### Which biaxial strain in the (001) plane gives K2TaVO6 (Amm2) the wanted volume per atom

At which biaxial strain in the (001) plane does the volume per atom of K2TaVO6 (Amm2) reach 12.141 Å³, within 0.020 Å³? We answer this with PET-OMAD-S calculations in UPET. Runs are only possible at the settings -2.25, -1.5, -0.75 and 0 %.

Starting at 0 %, the result is 12.247 Å³. The value so far is too high. Since stretching a crystal usually gives it more volume, the next setting is −0.75 %, which gives 12.127 Å³.

This meets the target of 12.141 Å³ within tolerance, and the search ends after two runs in total. An interpolation between the runs puts the exact value of 12.141 Å³ at about −0.663 %.